The aim of this part was to find the strain along [0001] under uniaxial stress at which the minimum direct gap of Cd4TeSeS2 (P3m1) reached 1.507 eV, within 0.009 eV. To answer this, calculations were run with PBE0 in PySCF 2.15.1. Before these calculations, all structures had been relaxed with PBEsol. For this question, the available settings were -3, -2, -1 and 0 %, and each run used one of these values.

The first setting tried was 0 %, and the result was 1.325 eV. With the first result too low at the outermost setting, only one direction was left to search. I then ran -2 %, and it gave 1.455 eV. A linear estimate based on the last two runs gave about -2.8 %. The run at the nearest available setting, -3 %, gave 1.510 eV. This result was close enough to the target of 1.507 eV, and the search was stopped after three runs.